This search looks for the biaxial strain in the (0001) plane giving SiC (P6_3mc) a band gap of 3.043 eV, with a tolerance of 0.010 eV. Each run is an HSE06@PBE calculation in GPAW. The crystal structures had been relaxed beforehand with PBEsol. Worth bearing in mind that runs are limited to -2.4, -1.6, -0.8 and 0 %.

First run at 0 %: 3.167 eV. Value too high on the first run, at the limit of the range. With only one side left to try, −0.8 % is the obvious next step. It returns 3.117 eV. That step helped but fell short, and the next run goes on to −1.6 %. Result: 3.045 eV. That is within the tolerance of the target, so the search stops here after three runs.